Which of these 14 crystals of the NiAs type reaches a shear modulus of 73.96 GPa within 6.00 GPa? Running them in turn with r2SCAN in the unnamed code.

Below is the formation energy for every candidate, taken from earlier calculations.

| candidate | formation energy (eV/atom) |
|---|---|
| NiS | -0.3691 |
| ZrSe | -1.4552 |
| NiSb | -0.2520 |
| AuSi | 0.2118 |
| PaN | -1.2763 |
| PdSb | -0.4333 |
| ZrC | -0.8662 |
| SiSn | 0.4903 |
| CrP | -0.4099 |
| SiGe | 0.4664 |
| MoC | -0.0339 |
| SiPb | 0.6102 |
| InSn | 0.1109 |
| AuSn | -0.1306 |

Earlier results on crystals of the NiAs type: as the formation energy rises, the shear modulus mostly falls. A higher formation energy usually means a lower shear modulus. This guides which candidate to try.

Run 1 is SiGe. Its shear modulus comes out at 33.03 GPa. Too low a result points to a lower formation energy, and InSn, at 0.1109 eV/atom, is calculated next, yielding 10.80 GPa. Wrong direction with InSn, despite its formation energy. Keep searching. Under target, so lower formation energy next. Candidate PdSb, formation energy -0.4333 eV/atom. Result: 34.86 GPa. Linear estimate: formation energy near -1.3177 eV/atom. Nearest remaining candidate is PaN, at -1.2763 eV/atom. Got 59.68 GPa. Under target, so lower formation energy next. Candidate ZrSe, formation energy -1.4552 eV/atom. Result: 71.79 GPa. So this crystal meets the target of 73.96 GPa. Search finished after five runs.